# Si5Ge3 (Cm): choice of strain along [100] under uniaxial stress for a target minimum direct gap

This entry looks for the strain along [100] under uniaxial stress at which Si5Ge3 (Cm) has a minimum direct gap of 0.69 eV, within 0.01 eV. The runs use LDA in GPAW. The choice of setting is limited to 0, +1, +2 and +3 %.

The first calculation is done at 0 %. It gives 0.80 eV. The search began at the end of the range. That first value was too high. So the remaining settings all lie on one side. Next comes +1 %, which gives 0.72 eV. The last change moved the value the right way. Going further, to +2 %, gives 0.69 eV. The search ends here, after three runs. The result is within the tolerance.